### Which pressure gives Si2CO6 (C2) the wanted volume per atom

The aim is the pressure at which the volume per atom of Si2CO6 (C2) comes to 9.4 Å³, within 0.1 Å³. The runs use PBEsol in VASP 6.6.1. Only the settings 0, 2.5, 5 and 10 GPa can be computed.

The first run, at 0 GPa, gives 10.4 Å³.

So far the result is too high. Because pressure lowers the volume per atom, the search moves to 5 GPa. The result there is 9.8 Å³.

A straight line through the last two runs reaches the target at about 8.3 GPa. The nearest available setting, 10 GPa, gives 9.4 Å³.

The value falls within the tolerance, and no further runs are needed.